**Using the isotropic strain to reach a target volume per atom for TiPd (CsCl type)**

The task: find the isotropic strain at which TiPd (CsCl type) has a volume per atom of 16.4 Å³, give or take 0.1 Å³. Calculations with PBEsol, run in the unnamed plane-wave code, will answer it. For this question, the allowed settings are -4.26, -2.59, 0 and +2.19 %. A run at any other setting is not possible.

At 0 %, the first run comes out at 15.4 Å³. So far the value is too low. Since a stretched lattice has more volume per atom, the next setting should lie on the side this points to, so we try +2.19 %. It gives 16.4 Å³. This result is close enough to the target of 16.4 Å³, and the search stops here after two runs.